Finding the pressure at which BaSrTi2O6 (Pm) reaches a target minimum direct gap

Using PBE in FLEUR MaX-R8.1, we search for the pressure at which the minimum direct gap of BaSrTi2O6 (Pm) equals 2.40 eV to within 0.02 eV. Here the choice is limited: a run can be performed at 0, 2, 4 and 6 GPa, and at no other setting.

We begin at 0 GPa, where the calculation yields 2.66 eV. The first run was made at one end of the range of settings, and its value came out too high. Only settings on one side of it are left to try, so we turn next to 2 GPa, which gives 2.52 eV. The straight line through the two most recent runs crosses the target at about 3.7 GPa. Taking the closest available setting, 4 GPa, we find 2.41 eV. Since this is within the tolerance of the target, the search ends at this point.

To summarise the procedure, the table lists every run described so far, in the sequence in which it was performed.

| pressure (GPa) | minimum direct gap (eV) |
|---|---|
| 0 | 2.66 |
| 2 | 2.52 |
| 4 | 2.41 |